Adjusting biaxial strain in the (001) plane to reach a target volume per atom in Co2NiRuSi8 (P2/m)

The aim is to find the biaxial strain in the (001) plane at which the volume per atom of Co2NiRuSi8 (P2/m) reaches 13.096 Å³, within 0.010 Å³, using PBEsol calculations in VASP 6.6.1. For now, the runs are limited to the settings -1, -0.5, 0, +0.5 and +1 %.

At 0 %, the first result is 13.150 Å³.

Our value at this stage is too high, and stretching a crystal usually gives it more volume. The next setting is therefore −1 %, with a result of 13.026 Å³.

Next, −0.5 % is chosen as the setting nearest to −0.44 %, where a straight line through the last two runs meets the target. It gives 13.090 Å³.

Here the result falls within the tolerance around the target 13.096 Å³, and the search ends.